Searching over the strain along [1-100] under uniaxial stress for a target mean nearest-neighbour distance in GaN (wurtzite)

At what strain along [1-100] under uniaxial stress does the mean nearest-neighbour distance of GaN (wurtzite) reach 1.940 Å, to within 0.001 Å? We answer this with calculations using revPBE+D3(BJ) in CP2K. Calculations are possible at -3, -1.5, 0 and +1.5 %, but not at any setting in between.

We start at 0 %, which gives 1.956 Å. Our value is too high. It is known that stretching a crystal usually moves its atoms apart, so the search continues with −3 %. This gives 1.940 Å. The run at −3 % gives 1.940 Å, close enough to 1.940 Å. The search is complete after two runs.